# Crystals that contain titanium screened for a target volume per atom

Using the unnamed code with HSE06, the volume per atom was computed candidate by candidate to find which of 10 crystals that contain titanium comes to 8.933 Å³ within 0.200 Å³. The table that follows gives the mean atomic mass of each candidate, known in advance.

| candidate | mean atomic mass (u) |
|---|---|
| TiVCN (R3m) | 31 |
| ZrTiV2O8 (P1) | 31 |
| Ba3HfTi2O9 (P-3m1) | 55 |
| HfTiC2 (R-3m) | 63 |
| Ti2V (Cmcm) | 49 |
| TiAl5Co (P4/mmm) | 35 |
| Ti3Pd (Pm-3n) | 63 |
| Ti2NbSi4Ge2 (C222) | 50 |
| ZrTiO2 (P321) | 43 |
| Ti2VGe6 (C222) | 65 |

Since, for crystals that contain titanium, a higher mean atomic mass has mostly been found together with a larger volume per atom, this trend served as a guide for the choice.

The first candidate is Ba3HfTi2O9, with a calculated volume per atom of 13.197 Å³.

As the value is above the target, TiVCN is chosen next for its lower mean atomic mass of 31 u, and it gives 9.053 Å³.

This crystal is therefore the one sought, and the search ends here.